Tuning the volume per atom of Na2CO3 (P6_3/mmc) by biaxial strain in the (0001) plane

At which biaxial strain in the (0001) plane does the volume per atom of Na2CO3 (P6_3/mmc) reach 12.622 Å³, within 0.010 Å³? PET-OMat-S calculations in UPET 0.3.1 answer this. The entries for this crystal cover -1.5, -1, -0.5 and 0 % and no other settings.

The search begins at 0 % with a result of 12.745 Å³. So far the value is too high. It is known that stretching a crystal usually gives it more volume. Accordingly −0.5 % is tried next and yields 12.680 Å³.

A linear estimate through the last two points gives about −0.95 %, so the next run is at −1 %. It yields 12.615 Å³. With this run the target of 12.622 Å³ is reached within the tolerance, after three runs in all.

The table that follows lists each run described above, in order.

\begin{tabular}{lr}
\hline
strain (\%) & volume per atom (Å³) \\
\hline
0 & 12.745 \\
-0.5 & 12.680 \\
-1 & 12.615 \\
\hline
\end{tabular}